Our goal is a Debye temperature of 327.6 K, within 10.0 K, and the candidates are 12 crystals of space group Amm2 that contain germanium. Each is calculated separately with PBEsol using the unnamed plane-wave code. The volume per atom of every candidate is already known from earlier calculations, as the following table shows.

| candidate | volume per atom (Å³) |
|---|---|
| V2Si3Ge | 12.9 |
| WMoSi2Ge2 | 14.1 |
| Mo2Si3Ge | 13.7 |
| ZrGePb2O6 | 13.5 |
| MgTiGeO5 | 11.1 |
| W2SiGe3 | 14.5 |
| La2SiGe | 25.4 |
| WMoSiGe3 | 14.5 |
| TiNbGe2 | 16.2 |
| Ba2ZrGeO6 | 13.5 |
| Ti2TaPd3Ge3 | 15.3 |
| W2Si3Ge | 13.7 |

Since earlier results for crystals of space group Amm2 that contain germanium show that a larger volume per atom mostly goes with a lower Debye temperature, the volume per atom of each candidate serves as a guide in choosing which one to try.

Our first calculation is for Ba2ZrGeO6, and it returns a Debye temperature of 483.7 K. Since the value lies above the target, we turn to a crystal with a larger volume per atom, namely TiNbGe2 with 16.2 Å³, and obtain 324.1 K. With that, the search is over, since this crystal matches the target within the tolerance after two runs.